Biaxial strain in the (0001) plane needed to reach a target density in Ti6Si2B (P-62m)

Using PBE in VASP 6.6.1, we determine at which biaxial strain in the (0001) plane the density of Ti6Si2B (P-62m) comes to 4.337 g/cm³, within 0.008 g/cm³. The runs were limited to 0, +1, +2 and +3 %, and any answer has to be chosen from among these settings.

Run one is made at 0 %. It gives 4.446 g/cm³. Because stretching a crystal usually lowers its density, a result that is too high tells us which side to search on. The next run uses +2 % and gives 4.342 g/cm³. Since this lies within the tolerance, the search is finished.